## Worked example: finding the share of Ga replaced by Al at which GaCuS2 (R-3m) reaches a chosen band gap

Here is a search problem. For GaCuS2 (R-3m), at which share of Ga replaced by Al does the band gap come to 1.4 eV within 0.1 eV? The runs use r2SCAN in the unnamed plane-wave code. For this exercise, a calculation can be done at 0, 33.3, 66.7 and 100 %, but not in between or beyond these values.

Our first try is at 0 %, and it comes out at 0.8 eV. We began at one end of the range and got a value below the target. The search can only continue in one direction now. Trying 66.7 % gives 1.4 eV. We are within the tolerance now, and the search stops.